The aim here is to find the biaxial strain in the (001) plane at which the density of TiNbC2 (P4/mmm) reaches 6.349 g/cm³, within 0.020 g/cm³. This is done with calculations using PBEsol in Quantum ESPRESSO. It should be kept in mind that runs are possible only at 0, +1.5, +3 and +4.5 %.

Starting at 0 %, the calculated value is 6.513 g/cm³. Because stretching a crystal usually lowers its density, and the value at this point is too high, it makes sense to move to +3 %. This run gave 6.211 g/cm³.

The last two results suggest, using a straight line, that the target lies at about +1.6 %. The run at +1.5 %, the nearest available setting, gives 6.360 g/cm³. The result is within the tolerance, so the search is complete after three runs.